## CoNi3Si8 (Pmmm): dependence of the lattice parameter c on pressure

The aim is to find the pressure at which the lattice parameter c of CoNi3Si8 (Pmmm) equals 7.52 Å to within 0.01 Å. Calculations were performed with PBEsol in VASP. The computed settings are restricted to 0, 5, 10 and 15 GPa.

Starting at 0 GPa, the calculation gives 7.58 Å. It is known that pressure usually shortens the lattice parameters. As the value so far is too high, the next run used 10 GPa and yielded 7.46 Å. The last two results, connected by a straight line, meet the target at about 5.0 GPa. At 5 GPa, the closest available setting, the result is 7.52 Å. This value lies within the tolerance of the target, and the search stops here.